# A beginner's guide to choosing among films with (11-20) faces that contain zirconium by density of states near the Fermi level

Which of 11 films with (11-20) faces that contain zirconium has a density of states near the Fermi level of 1.35 states/eV per atom, within 0.04 states/eV per atom? We calculate the density of states near the Fermi level with PBEsol in VASP 6.6.1, one candidate at a time.

The following table collects the mean nearest-neighbour distance of each candidate from earlier calculations.

| candidate | crystal structure | film | mean nearest-neighbour distance (Å) |
|---|---|---|---|
| ZrNbCN(11-20) | R3m | 9.6 Å | 2.1448 |
| BaLu2Zr(11-20) | P-6m2 | 5.2 Å | 3.2397 |
| ZrNbC2(11-20) | R-3m | 8.0 Å | 2.1652 |
| ZrVC2(11-20) | R-3m | 6.2 Å | 2.0048 |
| MgZrSb2(11-20) | R-3m | 6.0 Å | 2.8681 |
| ZrTaC2(11-20) | R-3m | 9.6 Å | 2.1696 |
| Zr3Hf2(11-20) | – | 8 Å, Hf at the surface | 2.9957 |
| MgZr(11-20) | R-3m | 10.6 Å | 2.9591 |
| SrZrPI(11-20) | R3m | 4.0 Å | 2.7081 |
| ZrTiN2(11-20) | R-3m | 4.7 Å | 2.1015 |
| Zr2Al(11-20) | P6_3/mmc | 7.3 Å | 2.8341 |

Earlier results for films with (11-20) faces that contain zirconium show that those with a larger mean nearest-neighbour distance mostly have a higher density of states near the Fermi level. We can use this to guide our choice. Our first calculation is for MgZr(11-20), with a result of 0.98 states/eV per atom. The result is below the target. Following the rule of thumb, we move to a larger mean nearest-neighbour distance and choose BaLu2Zr(11-20) (3.2397 Å), which gives 1.36 states/eV per atom. This crystal matches the target closely enough, and the search is complete.